At which biaxial strain in the (0001) plane does the maximum zone-centre phonon frequency without LO shift of SiP2O7 (P6_3/m) hit 1204 cm⁻¹, within 1 cm⁻¹? We find out by running SevenNet-0 calculations in SevenNet. Keep in mind that the calculations can only be done at -1.5, 0, +1.5 and +3 %.

We start at 0 % and get 1209 cm⁻¹. Too high so far. One run is not enough to know which way to go, so a second one at +1.5 % follows, giving 1203 cm⁻¹.

Close enough to the target of 1204 cm⁻¹, so we are done after two runs. Interpolated between runs, the setting for exactly 1204 cm⁻¹ comes to about +1.25 %.